Finding the biaxial strain in the (100) plane that gives ZnAg2PbS4 (I-42m) the wanted volume per atom

The question is simple to state: what biaxial strain in the (100) plane gives ZnAg2PbS4 (I-42m) a volume per atom of 24.346 Å³, to within 0.020 Å³? Calculations with SevenNet-l3i5 in SevenNet 0.13.0 provide the answer. The settings at which I am able to carry out runs are -1.2, 0, +1.2 and +2.4 %.

I start with a run at 0 % and obtain 24.214 Å³. My result is too low at this point. Since stretching a crystal usually gives it more volume, the next setting should be +2.4 %. It gives 24.433 Å³. From the last two runs, a straight line suggests about +1.4 %. I take +1.2 %, the nearest available setting, which gives 24.332 Å³. With this I have reached 24.346 Å³ within the tolerance, after three runs in all.